**A search among crystals of space group Pm for a given mean nearest-neighbour distance**

The question is which of 12 crystals of space group Pm has a mean nearest-neighbour distance of 2.53 Å, within 0.03 Å. The mean nearest-neighbour distance is calculated with PBEsol in VASP, one candidate at a time.

Each candidate's mean atomic mass, known beforehand, is given below.

| candidate | mean atomic mass (u) |
|---|---|
| Hf3Si2GeN8 | 55 |
| Sc2Zn2AlGaO8 | 32 |
| Al6Sb3As2P | 59 |
| GaIn3SbAs3 | 95 |
| GaIn2SbAsP | 88 |
| ZrHfTiPb3O9 | 72 |
| Fe2NiPtB4 | 51 |
| Zn2Cd2Te3S | 96 |
| NiPtIr2Ge4 | 116 |
| ZnHgSeSO8 | 42 |
| TaNbAs2 | 106 |
| Cu3Ag9Sn4 | 102 |

For crystals of space group Pm, earlier results show that a higher mean atomic mass mostly goes with a larger mean nearest-neighbour distance, and this guides the choice.

1. The first candidate is Zn2Cd2Te3S, with a mean nearest-neighbour distance of 2.57 Å.
2. Since the result lies above the target, the next candidate should have a lower mean atomic mass. The choice is GaIn2SbAsP (88 u), giving 2.54 Å.

The result meets the target of 2.53 Å within the tolerance, so this is the crystal sought.